Using SevenNet-0 in SevenNet, we look for the shear strain between [0001] and [11-20] that brings the mean nearest-neighbour distance of Li2TaBiO6 (R3) to 1.9992 Å, within 0.0006 Å. Runs are available at 0, +1.5, +3 and +4.5 % and at no other setting, so the answer must be one of these.

At 0 %, our first run yields 2.0034 Å. Our first choice is the setting at one end of the range, and the result is too high. Only one side is left to search. We continue with +1.5 %, which gives 2.0009 Å.

A straight line through the last two runs reaches the target at about +2.5 %. The nearest available setting is +3 %, which gives 1.9980 Å. Settings +1.5 % and +3 % are neighbours, and their results bracket 1.9992 Å. Neither result is close enough. We report +3 % as the closest, at 1.9980 Å, and a linear interpolation puts the target near +2.4 %.